The aim is to find, among 10 crystals of space group I-4m2 that contain phosphorus, one with a basal-plane lattice thermal conductivity at 300 K of 12 W/(m K) (tolerance 1 W/(m K)). Each candidate is calculated in turn with PET-OMAD-S in UPET 0.3.1. Earlier calculations give the transverse speed of sound of each candidate:

\begin{tabular}{lr}
\hline
candidate & transverse speed of sound (km/s) \\
\hline
Ga2InP3 & 2.880 \\
AlIn2SbP2 & 2.166 \\
AlIn2P3 & 2.870 \\
AlGa2AsP2 & 3.255 \\
Al2InSbP2 & 2.823 \\
Al3As2P & 3.369 \\
Al2GaAs2P & 3.151 \\
Al2InAsP2 & 3.045 \\
AlGa2P3 & 3.517 \\
AlB2AsP2 & 4.595 \\
\hline
\end{tabular}

For crystals of space group I-4m2 that contain phosphorus, earlier results mostly pair a higher transverse speed of sound with a higher basal-plane lattice thermal conductivity at 300 K, and this guides the search.

The search begins with Al2GaAs2P, at 30 W/(m K).

Since the value is too high, we pick Al2InSbP2 with its lower transverse speed of sound (2.823 km/s) and obtain 26 W/(m K).

Too high. Next is AlIn2SbP2, with the lower transverse speed of sound of 2.166 km/s, giving 12 W/(m K).

This lies close enough to the target of 12 W/(m K), which makes this crystal the answer.